**Screening of crystals that contain magnesium by minimum direct gap**

A crystal with a minimum direct gap of 0.388 eV, to within 0.070 eV, is to be found among 10 crystals that contain magnesium. Each candidate is calculated in turn with PW91 in FLEUR. The crystal structures had been relaxed with PBEsol before these calculations.

The mean atomic mass of each candidate is already known and is listed below.

| candidate | structure | mean atomic mass (u) |
|---|---|---|
| Mg3ZnO4 | Pm-3m | 25 |
| MgZnCdS3 | P3m1 | 50 |
| MgZnPbS3 | P3m1 | 66 |
| Mg2Hg3Te5 | Imm2 | 129 |
| Mg2SeS | P3m1 | 40 |
| Mg2SeS | P-4m2 | 40 |
| Mg2Si | antifluorite | 26 |
| MgZnO2 | Pmc2_1 | 30 |
| MgScSe2I | P2/m | 71 |
| MgZn3O4 | Cm | 36 |

Among crystals that contain magnesium, a higher mean atomic mass has mostly been found together with a smaller minimum direct gap in earlier results, and the selection was guided accordingly.

1. First, MgZnCdS3 is calculated, giving a minimum direct gap of 1.328 eV.
2. Since the value is too high, a candidate with a higher mean atomic mass is chosen. MgScSe2I (71 u) gives 1.224 eV.
3. With the result too high, Mg2Hg3Te5 is taken next, as its mean atomic mass of 129 u is higher. It gives 0.377 eV.

The target 0.388 eV is thereby met, so this crystal was taken as the one looked for.